The pressure is sought at which Si3N4 (I-43d) has a change in volume per atom of -1.490 % (tolerance 0.100 %). Runs are done with SevenNet-l3i5 in SevenNet 0.13.0. The search is confined to 2, 4, 6 and 8 GPa, since runs are possible at these settings only.

Starting at 8 GPa, the result is -2.949 %. With 4 GPa, the next run gives -1.532 %. This follows from the first run, which used the outermost setting and returned a value that was too low, so only one side of the range was left to search. This is within tolerance of the target, and the search ends.